# Selecting a crystal from crystals that contain tin by its volume per atom

Which of 8 crystals that contain tin has a volume per atom of 17.985 Å³, within 0.400 Å³? We calculate the volume per atom one candidate at a time with MACE-MPA-0 in MACE.

The mean atomic mass is already known for every candidate and is listed in the table below.

| candidate | structure | mean atomic mass (u) |
|---|---|---|
| HfCd2SnO6 | I4/m | 62 |
| PdSnSe | P2_13 | 101 |
| TiGe2SnO6 | P4/mmm | 41 |
| Co3Ni4Sn4 | P3m1 | 81 |
| HfGeSn2O8 | Pmmm | 51 |
| Ti3Sn | Cu3Au type | 66 |
| SnPb3TeSe3 | Cm | 138 |
| Sc2SnPbO6 | R32 | 51 |

The choice of candidates was guided by earlier results for crystals that contain tin, in which a higher mean atomic mass mostly came with a larger volume per atom.

Starting with HfGeSn2O8, the calculated volume per atom is 11.973 Å³. Since the result lies below the target, we turn to a crystal with a higher mean atomic mass, namely Ti3Sn (66 u), which yields 18.000 Å³. The search thus ends with this crystal as the one that was sought.